Calculations with WC in SIESTA are used to find a biaxial strain in the (001) plane for TiNbN2 (P4/mmm). At that setting, the volume per atom should equal 9.983 Å³ within 0.020 Å³. Calculations are available only at the following settings: -2.4, -1.6, -0.8 and 0 %.

The first setting is 0 %. It gives 10.100 Å³.

So far the result is too high. It is known that stretching a crystal usually gives it more volume. The search therefore moves to -1.6 %. The value there is 9.850 Å³.

A straight line through the last two runs reaches the target at about -0.75 %. The nearest available setting is -0.8 %. It gives 9.973 Å³.

The target of 9.983 Å³ is thus met. The search required three runs.